Search among crystals that contain aluminium for a target elastic constant C11

Search over 10 crystals that contain aluminium for an elastic constant C11 of 142.7 GPa, within 5.0 GPa. Method: PBEsol. Program: the unnamed code. One candidate per run. Formation energy for each candidate, from earlier calculations:

| candidate | structure | formation energy (eV/atom) |
|---|---|---|
| Al6CuW | P4/mmm | 0.002 |
| AlNiCu2 | P4/mmm | -0.302 |
| Al5As3P2 | R3m | -0.487 |
| BaAl3Cu | I4mm | -0.229 |
| Al4GaN5 | R-3m | -1.114 |
| Al3BiAs2 | I-4m2 | -0.208 |
| Y3AlN4 | P3m1 | -1.432 |
| AlInCdO4 | R3m | -1.929 |
| Ti5AlSb2 | I4/mcm | -0.557 |
| Al2Ga3SbP4 | R3m | -0.367 |

For crystals that contain aluminium, earlier results indicate that the elastic constant C11 is mostly lower where the formation energy is higher. The search uses this to decide which candidate to try.

The first candidate is BaAl3Cu. Its elastic constant C11 is 114.9 GPa.

Too low. Next is a crystal with a lower formation energy, Al2Ga3SbP4 at -0.367 eV/atom. Result: 131.1 GPa.

A linear estimate from the last two results gives a formation energy of about -0.466 eV/atom. The nearest candidate left is Al5As3P2 (-0.487 eV/atom). Result: 141.8 GPa.

Al5As3P2 gives 141.8 GPa, which meets the target. Total: three runs.